The task is to find, among 12 crystals of space group C2/m that contain ruthenium, one with a degree of spin polarisation near the Fermi level of 18.55 % within 3.00 %. Each candidate is calculated in turn with PBEsol in Quantum ESPRESSO. Already available for every candidate is its mean atomic mass:

```json
[
  {"candidate": "Sr2ZrRuO6", "mean atomic mass (u)": 46.4},
  {"candidate": "AlRuBi2O6", "mean atomic mass (u)": 64.2},
  {"candidate": "Co4Ru", "mean atomic mass (u)": 67.4},
  {"candidate": "FeRuBi2O6", "mean atomic mass (u)": 67.1},
  {"candidate": "Sr2HfRuO6", "mean atomic mass (u)": 55.1},
  {"candidate": "Sr2ScRuO6", "mean atomic mass (u)": 41.7},
  {"candidate": "Sr2RuSnO6", "mean atomic mass (u)": 49.1},
  {"candidate": "AlRuSb2O6", "mean atomic mass (u)": 46.8},
  {"candidate": "Fe6Ru", "mean atomic mass (u)": 62.3},
  {"candidate": "CoIr2Ru3", "mean atomic mass (u)": 124.4},
  {"candidate": "Ca2ScRuO6", "mean atomic mass (u)": 32.2},
  {"candidate": "CoNiRu", "mean atomic mass (u)": 72.9}
]
```

Earlier results for crystals of space group C2/m that contain ruthenium show that those with a higher mean atomic mass mostly have a lower degree of spin polarisation near the Fermi level. This guides the choice of the next candidate. The first candidate is AlRuBi2O6, with a degree of spin polarisation near the Fermi level of 25.46 %. Too high. Next is Co4Ru, chosen for its higher mean atomic mass of 67.4 u, and it gives 26.34 %. Contrary to expectation, the value for Co4Ru lies further from the target. Clearly more than mean atomic mass matters, so the search goes on. To bring the value down, CoNiRu is taken next, since its mean atomic mass is higher (72.9 u). The result is 18.96 %. Here the crystal meets the target of 18.55 %, and no further candidates need checking.